I want to know at which pressure the volume per atom of AlB5N6 (Amm2) comes to 9.11 Å³, within 0.05 Å³. To find out, I run PBE+D3(BJ) calculations in VASP. For this question, I am limited to 0, 1.5, 3 and 4.5 GPa.

At 0 GPa the calculation gives 9.83 Å³. My result is too high at this point. Since pressure lowers the volume per atom, the next setting should be 3 GPa. It gives 9.13 Å³. That meets the tolerance, and the search is complete.